Which of 12 crystals that contain yttrium has an effective hole mass of 2.4 mₑ, within 0.1 mₑ? The effective hole mass is calculated for one candidate at a time with PBE in GPAW.

Earlier calculations give the band gap for every candidate, as the following table shows.

| candidate | band gap (eV) |
|---|---|
| YAl3P3N (Cm) | 1.239 |
| Y2ZrO5 (Cmcm) | 4.391 |
| YScTaNbO8 (C2) | 3.495 |
| YTaO4 (P2/c) | 4.034 |
| YAl3PN3 (Cm) | 1.229 |
| KYS2 (R-3m) | 2.360 |
| YTlS2 (R-3m) | 1.482 |
| RbYS2 (R-3m) | 2.352 |
| Y3ScIn4O12 (R3) | 2.587 |
| Y3ZnTlAs3P (R3m) | 0.977 |
| Y2Se3 (R-3c) | 1.978 |
| YScO3 (P2/m) | 3.533 |

A guide for the search comes from earlier results for crystals that contain yttrium. Within this group, a larger band gap mostly goes with a larger effective hole mass.

The first candidate is Y3ScIn4O12, with an effective hole mass of 2.7 mₑ. The value is too high, so the search turns to a smaller band gap: RbYS2, at 2.352 eV, gives 0.6 mₑ. From the last two points, a straight line suggests a band gap of about 2.553 eV. Among those left, KYS2 is closest at 2.360 eV. Its result is 0.6 mₑ. The search is concluded at this step. Given the rule that guided it and the values obtained, the band gap sought lies between 2.360 eV and 2.587 eV. Among the candidates that have not been tried, there is none in this range. For comparison, the closest result was that of Y3ScIn4O12, at 2.7 mₑ, after three runs in total.